The question addressed here is at which biaxial strain in the (010) plane the volume per atom of Co6AsP (C2) reaches 11.22 Å³, within 0.01 Å³. It is answered by PET-OMat-S calculations in UPET. Only the settings -1.5, -1, -0.5 and 0 % are accessible to the calculations.

A first calculation at 0 % gives 11.31 Å³. The current value is too high. It is known that stretching a crystal usually gives it more volume. The search therefore moves to −1 %, which yields 11.22 Å³. This run satisfies the target of 11.22 Å³: −1 % gives 11.22 Å³. The search required two runs.